**Tuning the mean nearest-neighbour distance of ZrHfC2 (R-3m) by shear strain between [1-100] and [11-20]**

For ZrHfC2 (R-3m), the shear strain between [1-100] and [11-20] is sought that gives a mean nearest-neighbour distance of 2.306 Å, with a tolerance of 0.001 Å. All runs use PBEsol in VASP. No setting other than 0, +1.12, +2.25 and +3.38 % can be used in the runs.

Starting at +3.38 %, the calculation yields 2.291 Å. Since the result at the extreme setting was already too low, the search continues on the one remaining side with +1.12 %, which gives 2.306 Å. The value is within the tolerance, which ends the search after two runs.